We look for the share of As replaced by Te at which the lattice parameter a of Al6SbAs4P (C222) reaches 5.761 Å within 0.003 Å, and answer this with r2SCAN calculations in GPAW 26.7.0. Only the settings 0, 6.25, 12.5 and 25 % are open to calculation.

The first run, at 0 %, gives 5.733 Å. A first result below the target at the outermost setting leaves only one direction open. The search therefore turns to 12.5 % and finds 5.760 Å. This meets the target: at 12.5 %, the result is 5.760 Å, after two runs in total.